Using PBE in the unnamed code, we determined the share of Te replaced by Sb required for the lattice parameter c of Mn3NiTe4 (P2/m) to equal 7.221 Å within 0.002 Å. Runs are available at 0, 6.25, 12.5 and 25 % and at no other settings.

The search started at 12.5 %, where the value obtained was 7.241 Å. The result lies above the target. To establish the trend, a second point was calculated at 25 %, giving 7.221 Å. With this value inside the tolerance, the search was concluded.